Which biaxial strain in the (001) plane gives WMoO6 (P2_1/m) an effective hole mass of 1.82 mₑ, within 0.01 mₑ? Runs with rev-vdW-DF2 in VASP settle it. Only 0, +1, +2 and +3 % are available as settings for the runs.

A first calculation at 0 % yields 1.77 mₑ.

Since the first run, at an extreme setting, came out too low, the search can only move in one direction. +1 % is next and yields 1.82 mₑ. That meets the target 1.82 mₑ within the tolerance. Search complete after two runs.